**Screening crystals of space group Fmmm by degree of spin polarisation near the Fermi level**

Which of 13 crystals of space group Fmmm has a degree of spin polarisation near the Fermi level of 52 %, within 2 %? The degree of spin polarisation near the Fermi level is calculated one candidate at a time with PBEsol in FLEUR MaX-R8.1.

Known values of the mean atomic mass for all candidates:

```
candidate  mean atomic mass (u)
Co7Pd                     64.87
Fe4Co                     56.46
Fe2Co3Pt3                109.22
VFe4                      54.86
Fe2Co3Ni3                 58.07
AlCoCu                    49.82
Co7Ir                     75.59
MnFe2                     55.54
Mn2Fe3                    55.48
Fe2Co                     56.87
CoNiB                     42.81
Fe2Co3Pd3                 75.97
Co7Rh                     64.43
```

Earlier results for crystals of space group Fmmm show that those with a higher mean atomic mass mostly have a higher degree of spin polarisation near the Fermi level. This guides the choice. The first candidate is Co7Pd. Its degree of spin polarisation near the Fermi level comes out at 73 %. The result exceeds the target. We move to AlCoCu, with a lower mean atomic mass of 49.82 u, and get 52 %. This crystal matches the target. No further candidates are needed.